**Data on CoNiTe2 (P-3m1): strain along [0001] under uniaxial stress and the resulting uniaxial stress**

Runs with PBE in VASP are used to find the strain along [0001] under uniaxial stress at which CoNiTe2 (P-3m1) has a uniaxial stress of 2.262 GPa, to within 0.200 GPa. Calculations are available only at the following settings: -2, -1, +1 and +2 %.

Starting at +1 %, the result is 1.134 GPa.

The next run uses +2 % and gives 2.173 GPa. This choice follows from the value so far being too low, since more stretching needs more tensile stress. That is close enough to 2.262 GPa, and no further runs are made. In total two runs were needed.